Target mean nearest-neighbour distance among crystals of two elements

Which of 12 crystals of two elements has a mean nearest-neighbour distance of 2.54 Å, within 0.06 Å? I calculate the mean nearest-neighbour distance with TPSS in VASP, one candidate at a time. The table gives the known mean atomic mass of each candidate.

```
candidate	structure	mean atomic mass (u)
Be2Sn	antifluorite	45.58
Au3W	Fm-3m	193.69
PtRu2	P-62m	132.41
SrC2	I4/mmm	37.21
PbSb	WC type	164.48
Au3Pb	Fm-3m	199.53
SiSn3	R3m	96.05
SnC3	P-4m2	38.69
TiGe	P6_3/mmc	60.25
AgIr3	Cu3Au type	171.13
BiSb	NiAs type	165.37
LaGa2	P6/mmm	92.79
```

In earlier results for crystals of two elements, the mean nearest-neighbour distance mostly rises with the mean atomic mass, so a higher mean atomic mass points to a larger mean nearest-neighbour distance. I picked candidates on that basis.

My first calculation is for BiSb and gives 3.20 Å. That is too high, so I take a crystal with a lower mean atomic mass next: LaGa2, with 92.79 u. It gives 2.76 Å. The last two results, joined by a straight line, suggest a mean atomic mass of about 56.50 u. I take TiGe (60.25 u) as the nearest candidate left and get 2.51 Å. So this crystal is the one I was looking for, found after three runs.